Which biaxial strain in the (10-10) plane gives SiC (P6_3mc) a lattice thermal conductivity at 300 K of 350.40 W/(m K), within 5.00 W/(m K)? Runs with r2SCAN in VASP 6.6.1 settle it. Runs can be done only at -1, -0.5, 0, +0.5 and +1 %.

The run at 0 % comes first and returns 403.35 W/(m K).

The result is above the target, and the direction to move is not yet known. A run at +0.5 % gives 374.33 W/(m K).

The linear estimate from the last two runs is about +0.91 %, so the next run is at +1 %, the closest available setting: 349.62 W/(m K).

That meets the target 350.40 W/(m K) within the tolerance. Search complete after three runs.

For reference, the following table collects the runs described above in the order in which they were made.

| strain (%) | lattice thermal conductivity at 300 K (W/(m K)) |
|---|---|
| 0 | 403.35 |
| 0.5 | 374.33 |
| 1 | 349.62 |